This section describes a search over 10 crystals that contain nickel. The target is a Debye temperature of 412 K, with a tolerance of 4 K, and each Debye temperature is computed with EAM in LAMMPS, one candidate at a time.

Each candidate's mean atomic mass is already available and is shown in the table.

| candidate | structure | mean atomic mass (u) |
|---|---|---|
| CoNi2Pd | C2/m | 70.7 |
| AlNi | R-3m | 42.8 |
| Al4Ni3 | C2/m | 40.6 |
| Fe2CoNi | P4mm | 57.3 |
| Fe2Ni5Pd4Pt | Pm | 85.5 |
| FeCoNi | I4mm | 57.8 |
| Ta8Ni3Pt | I4/m | 151.6 |
| Co2NiPd | Pmmm | 70.7 |
| Fe2Ni9Pt | P4/mmm | 69.6 |
| Ti2NiCu | P4/nmm | 54.5 |

In crystals that contain nickel, as earlier results show, the Debye temperature mostly decreases as the mean atomic mass becomes higher. This served as our guide in the search. The first candidate is Fe2Ni9Pt, and its Debye temperature comes out as 390 K. The last result falls short, so we go to Fe2CoNi, where the mean atomic mass is lower (57.3 u). The calculation gives 349 K. Fe2CoNi did not behave as the rule of thumb predicts, so the mean atomic mass is not all that counts. The search continues from here. Since the value is too low, the next choice is Al4Ni3, with a lower mean atomic mass of 40.6 u. Its result is 410 K. This crystal therefore meets the requirement, which completes the search after three runs.